The question is at which share of In replaced by Al the effective electron mass of In2O3 (R-3c) reaches 0.209 mₑ, within 0.010 mₑ. It is answered by r2SCAN calculations in VASP. No settings other than 0, 25, 50, 75 and 100 % are accessible for the runs.

A first run at 0 % gives 0.186 mₑ. Too low a value was returned by the first run, made at an extreme setting. This left settings on a single side, of which 50 % was taken next. It gave 0.313 mₑ. The target lies between the results at 0 % and 50 %, so 25 % is tried next. It gives 0.236 mₑ. Since no setting lies between 0 % and 25 %, and neither of their results is within the tolerance of the target, the search stops here. The target of 0.209 mₑ is bracketed by the two results. The closest result is 0.186 mₑ, at 0 %, and a straight-line estimate gives about 12 % for 0.209 mₑ.